Which of these 8 crystals of space group Cmm2 has a density of states near the Fermi level of 0.873 states/eV per atom, within 0.030 states/eV per atom? We calculate the density of states near the Fermi level one candidate at a time, using LDA in GPAW. Structures were not relaxed in these runs. They had been relaxed earlier with r2SCAN.

For every candidate, the mean atomic mass is known in advance. It is given below.

```
candidate   mean atomic mass (u)
W3Mo5                        129
Nb5W3                        127
Si3Ge2PbC2                    58
Cr5W3                        101
NbMo                          94
Si5Sn2Pb                      73
Ta5W3                        182
Si3Ge2SnC2                    47
```

The choice follows a trend seen in earlier results. For crystals of space group Cmm2, those with a higher mean atomic mass mostly have a higher density of states near the Fermi level. The first run is on Si3Ge2PbC2. It gives 0.278 states/eV per atom. The value falls short. A crystal with a higher mean atomic mass should help. Nb5W3, at 127 u, gives 0.900 states/eV per atom. The target was 0.873 states/eV per atom. This crystal meets it, so the search stops.